## Selecting a crystal by electron affinity from among films with (001) faces

Which of the 9 films with (001) faces has an electron affinity of 3.853 eV, to within 0.100 eV? The electron affinity is calculated for one candidate at a time with HSE06@PBE in GPAW. Before these calculations, all structures had been relaxed with PBEsol. The candidates and their band gap, as found in earlier calculations, are as follows.

\begin{tabular}{lrrr}
\hline
candidate & crystal structure & film & band gap (eV) \\
\hline
SiGeO4(001) & P-42\_1m & 11.2 Å & 2.886 \\
Te3Se2O10(001) & – & 9 Å, Se at the surface & 3.808 \\
LiBr(001) & rock salt & 16.2 Å & 6.076 \\
SnF2(001) & P4\_12\_12 & 8.2 Å & 4.551 \\
SrS(001) & rock salt & 12.0 Å & 3.543 \\
PdPtSe4(001) & P2\_1/c & 8.9 Å & 0.877 \\
TeO2(001) & P4\_32\_12 & 9.3 Å & 3.828 \\
CdBiS2Cl(001) & Pnma & 12.5 Å & 1.894 \\
ZnSnO3(001) & C2/m & 17.6 Å & 2.995 \\
\hline
\end{tabular}

Earlier results for films with (001) faces show that those with a larger band gap mostly have a smaller electron affinity, and this guides the choice of the next candidate.

We begin with Te3Se2O10(001), which gives 3.389 eV. The result lies below the target. We therefore move to a smaller band gap and try SrS(001) (3.543 eV), which gives 1.711 eV. This goes against expectation: SrS(001) brings the value further from the target, so factors other than the band gap play a part. The search proceeds. Since the value is too low, CdBiS2Cl(001) is tried next because of its smaller band gap of 1.894 eV. Its result is 3.803 eV. This is the crystal the search was looking for, so it ends here.